Searching single layers for a given electron affinity

Among 11 single layers, one with an electron affinity of 4.74 eV, within 0.10 eV, is wanted. Calculations with rev-vdW-DF2 in Quantum ESPRESSO treat one candidate at a time.

Earlier calculations give the band gap of every candidate. These values are collected in the following table.

```
candidate  band gap (eV)
Bi2Te3               1.0
WO2                  1.4
FePTe3               0.0
MgH2O2               3.0
BaSn2PbF8            4.3
Tl4O3                1.1
MoSiH4N2             1.8
MgIn2Se4             0.7
PbBi2Te4             1.0
PbPTe3               1.0
PbC2O4               3.0
```

Among single layers, a larger band gap has in earlier results mostly gone together with a smaller electron affinity. The search draws on this tendency.

The first candidate is Tl4O3. Its electron affinity comes out as 3.68 eV.

The result falls short of the target. We therefore turn to FePTe3, whose band gap of 0.0 eV is smaller. Its value is 4.92 eV.

The straight line through the previous two results points to a band gap of about 0.2 eV. The nearest candidate left is MgIn2Se4, whose band gap is 0.7 eV. The result is 4.80 eV.

This lies within the tolerance. This crystal is the one that was sought.